## Finding the pressure that gives CdPbO2 (P4mm) a chosen minimum direct gap

The task is to find the pressure at which CdPbO2 (P4mm) has a minimum direct gap of 1.41 eV. A result within 0.01 eV counts. We use WC in Elk 10.4.9. The structures used here were not relaxed with the same method. They had been relaxed with rev-vdW-DF2 first. The answer must come from the settings we can actually run. Those are 0, 1.5, 3, 4.5 and 6 GPa, and only those.

Our starting point is 6 GPa. There the value is 1.39 eV.

We started at the extreme setting. The value was too low. So we can only move in one direction, and 4.5 GPa comes next. It gives 1.41 eV. That is within the tolerance, so the search ends.